### Which of the crystals of space group Imma has the band gap we are after

Which of the 10 crystals of space group Imma has a band gap of 2.385 eV, give or take 0.100 eV? I checked one candidate at a time with PBE calculations in FLEUR MaX-R8.1. All structures had been relaxed beforehand with PBEsol. The mean atomic mass was already known for every candidate, as listed below.

| candidate | mean atomic mass (u) |
|---|---|
| SrTiO3 | 36.70 |
| Si2Ge | 42.93 |
| SrNiPt | 113.80 |
| TiNbCoRu | 75.19 |
| ScGa2InN4 | 44.41 |
| Si2Sn | 58.29 |
| ScAlGaInN4 | 39.06 |
| SrZrO3 | 45.37 |
| MoSnS4 | 57.15 |
| Ge2SiN4 | 32.77 |

For crystals of space group Imma, previous results suggest that the mean atomic mass and the band gap mostly move in opposite directions. Candidates with a higher mean atomic mass should therefore have a smaller band gap, and I chose on that basis. I started with ScAlGaInN4, which gave 1.980 eV. Too low, so I picked Ge2SiN4, whose mean atomic mass of 32.77 u is lower. Its result was 2.409 eV. That matches the target of 2.385 eV, so the search among the crystals ended here after two runs.